**Maximum gap near the Fermi level among zinc-doped crystals that contain phosphorus**

The task is to find a crystal with a maximum gap near the Fermi level of 1.58 eV, within 0.02 eV, among 9 zinc-doped crystals that contain phosphorus. The maximum gap near the Fermi level of each candidate is computed separately with r2SCAN in the unnamed code.

Earlier calculations give the following values of change in volume per atom for the candidates.

```
candidate    crystal structure                                                             defect  change in volume (%)
Al2GaP3                   P3m1                                         Zn-doped, cell of 24 atoms                 -0.16
CdSiP2                   I-42d                                         Zn-doped, cell of 32 atoms                  0.77
Ga2InAs2P                 P3m1                                         Zn-doped, cell of 24 atoms                 -2.62
Ga3InP4                   Amm2                                         Zn-doped, cell of 32 atoms                 -1.88
Ga4AsP3                   Amm2                                         Zn-doped, cell of 32 atoms                 -0.23
Al4Ga2As3P3               P3m1                                         Zn-doped, cell of 48 atoms                 -0.11
GaIn3P4                     Cm                                         Zn-doped, cell of 32 atoms                 -1.75
AlGaIn2P4                   Cm  Zn-doped, −2% biaxial strain in the (001) plane, cell of 32 atoms                  0.18
Al2AsP                   P-4m2                                         Zn-doped, cell of 32 atoms                 -0.12
```

Among zinc-doped crystals that contain phosphorus, a larger change in volume per atom mostly goes with a larger maximum gap near the Fermi level, according to earlier results. The search uses this rule. We begin with Zn-doped Ga2InAs2P and obtain 0.59 eV. The result is below target, so a larger change in volume per atom is called for. Zn-doped AlGaIn2P4 has 0.18 % and comes out at 1.63 eV. Linear estimate from the last two points: a change in volume per atom of about 0.05 %. The closest remaining candidate is Zn-doped Al4Ga2As3P3, at -0.11 %, which gives 1.42 eV. The search stops here after three runs. The rule and the data collected up to this point place the change in volume per atom of the wanted crystal between -0.11 % and 0.18 %, and none of the remaining candidates falls in that range. Of all results, Zn-doped AlGaIn2P4's value of 1.63 eV came closest.